Calculations with PET-MAD-S 1.6 in UPET 0.3.1 were used to determine the biaxial strain in the (0001) plane at which ZrMoN2 (R-3m) attains a mean nearest-neighbour distance of 2.219 Å, within 0.001 Å. Within this study, runs can be made at -1.5, -0.75, 0, +0.75 and +1.5 % and at no other setting.

We started at 0 %, which gives 2.225 Å.

At this stage the result was too high. It is known that stretching a crystal usually moves its atoms apart, so -0.75 % was chosen next, giving 2.219 Å. Since this result is within the tolerance, no further runs were needed. In total, the search took two runs.